Which of 10 crystals of three elements reaches a volume per atom of 19.75 Å³, within 0.60 Å³? We answer this with r2SCAN in VASP, calculating one candidate at a time.

Below, we list the mean atomic mass that is already known for each candidate.

| candidate | mean atomic mass (u) |
|---|---|
| Pb8SeS7 (P2/m) | 123 |
| HfPdGe2 (P4/mmm) | 108 |
| Ga2SbN (P-4m2) | 69 |
| BiVO4 (I4_1/amd) | 54 |
| ZrMo3N4 (P-3m1) | 54 |
| Mg2SnO4 (Imma) | 33 |
| Li7NbO6 (R3) | 17 |
| Pt4Si3Ge5 (P-43m) | 102 |
| TiSnS4 (Imma) | 49 |
| Zn5PbSe6 (P3m1) | 84 |

This trend holds for crystals of three elements in earlier results: as the mean atomic mass gets higher, the volume per atom mostly gets larger. It guides which candidate comes next.

We start with ZrMo3N4, whose volume per atom comes out as 10.52 Å³.

That is too low, so the next candidate has a higher mean atomic mass: HfPdGe2, at 108 u. It gives 16.60 Å³.

Too low, so we choose Pb8SeS7, whose mean atomic mass is higher at 123 u. Its result is 27.01 Å³.

After three runs, the search stops with no crystal found. The results and the search rule place the mean atomic mass of the wanted crystal between 108 u and 123 u. No untried candidate lies in this interval. The nearest value comes from HfPdGe2, with 16.60 Å³.